Which of 11 crystals of four elements has an elastic constant C44 of 168 GPa, within 7 GPa? The elastic constant C44 is calculated with MACE-MPA-0 in MACE for one candidate at a time. For each candidate, earlier calculations give the volume per atom shown in the table.

<table>
<tr><th>candidate</th><th>volume per atom (Å³)</th></tr>
<tr><td>Ba2AlOsS6 (Fm-3m)</td><td>22.0</td></tr>
<tr><td>MgSn2PbO6 (R3)</td><td>13.4</td></tr>
<tr><td>HfNb2CN2 (P3m1)</td><td>11.3</td></tr>
<tr><td>Zn5CdTeS5 (P3m1)</td><td>22.3</td></tr>
<tr><td>HfTa2WC4 (R3m)</td><td>11.2</td></tr>
<tr><td>AlInBiAs (P3m1)</td><td>30.8</td></tr>
<tr><td>SrCa2BiP (P4/mmm)</td><td>32.3</td></tr>
<tr><td>YCoCuP2 (I-4m2)</td><td>14.5</td></tr>
<tr><td>Ba2GaSbO6 (P4/mmm)</td><td>13.9</td></tr>
<tr><td>Na4ZnAsP (R3m)</td><td>26.0</td></tr>
<tr><td>V2MnCoSb2 (R3m)</td><td>16.5</td></tr>
</table>

The choice is guided by earlier results for crystals of four elements: in these, a larger volume per atom mostly comes with a lower elastic constant C44.

The first candidate is HfTa2WC4, and its elastic constant C44 comes out as 233 GPa. With the result above the target, V2MnCoSb2 is chosen for its larger volume per atom of 16.5 Å³. It gives 61 GPa. Taking a straight line through the last two results, a volume per atom of about 13.2 Å³ should meet the target. This makes MgSn2PbO6, at 13.4 Å³, the next choice, and it gives 34 GPa. For MgSn2PbO6, the result moved away from the target, against the rule of thumb, so the volume per atom is evidently not all that counts. The search goes on. With the result below the target, HfNb2CN2 is chosen for its smaller volume per atom of 11.3 Å³. It gives 171 GPa. The crystal thus meets the target within the tolerance, and the search ended.